The task is to find, among 12 crystals of space group P4/mmm, one with a volume per atom of 24.2 Å³ within 0.5 Å³. Candidates are calculated one by one with HISS in the unnamed plane-wave code. The mean atomic mass of each candidate is already known:

```
candidate  mean atomic mass (u)
Y3Zn2Cu                    76.8
TiAlCu2                    50.5
Ti5Ru3                     67.8
SrCaGe2O6                  36.9
TiAlPt2                   116.3
Y3Zn2Ag                    84.2
SiGePb6O2                 137.6
TaVC2                      64.0
Y3Zn2Au                    99.1
TiNbAl2                    48.7
NiAuSn4                   121.8
Ti3Ru2W                    88.3
```

Earlier results for crystals of space group P4/mmm show that those with a higher mean atomic mass mostly have a larger volume per atom. This guides the choice among the candidates.

1. The search starts with Y3Zn2Cu, which gives 22.6 Å³.
2. The value is too low. With a higher mean atomic mass of 88.3 u, Ti3Ru2W is next and gives 14.7 Å³.
3. Against the rule of thumb, Ti3Ru2W moved the result away from the target. The mean atomic mass alone does not decide the outcome. To raise the result, a crystal with a higher mean atomic mass is taken: SiGePb6O2 (137.6 u). Its result is 24.1 Å³.

The result lies within the tolerance, so this crystal is the one sought. The search took three runs.